**Picking one of the crystals of two elements by its minimum direct gap**

Among 9 crystals of two elements, which one has a minimum direct gap close to 1.429 eV? We accept anything within 0.060 eV. Each run is an sX-LDA calculation in VASP. All structures had already been relaxed with r2SCAN. The values here were calculated on those structures.

The mean atomic mass is available for all candidates. Here are the values:

| candidate | structure | mean atomic mass (u) |
|---|---|---|
| CdO | R3m | 64.20 |
| AlAs | P4_2/mnm | 50.95 |
| HgSe | P3_221 | 139.78 |
| HgS | R3m | 116.33 |
| Ga2Se3 | Cc | 75.27 |
| CaF2 | Pnnm | 26.02 |
| AlAs | zinc blende | 50.95 |
| CdTe | zinc blende | 120.00 |
| HgTe | P3_221 | 164.09 |

Among crystals of two elements, earlier results link the two properties. A higher mean atomic mass mostly comes with a smaller minimum direct gap. That guides the next choice.

First up is CaF2, which gives 8.927 eV. That is too high. So we want a crystal whose mean atomic mass is higher. We take HgTe, with a mean atomic mass of 164.09 u. It gives 1.028 eV. The result is too low, so the next mean atomic mass should be lower. HgSe has 139.78 u. It gives 1.398 eV. That result falls inside the tolerance. The search ends here with this crystal, after three runs.